At which biaxial strain in the (0001) plane does the density of Hf2Ti2NbN5 (R3m) come to 9.48 g/cm³, to within 0.01 g/cm³? Calculations with PET-OMat-S in UPET are used to find out. Permitted settings for the runs: -0.5, 0, +0.5 and +1 %.

The search starts at 0 %, with a result of 9.53 g/cm³.
So far the value is too high. It is known that stretching a crystal usually lowers its density. The next setting is therefore +0.5 %, which gives 9.48 g/cm³.
This is within the tolerance, and the search ends.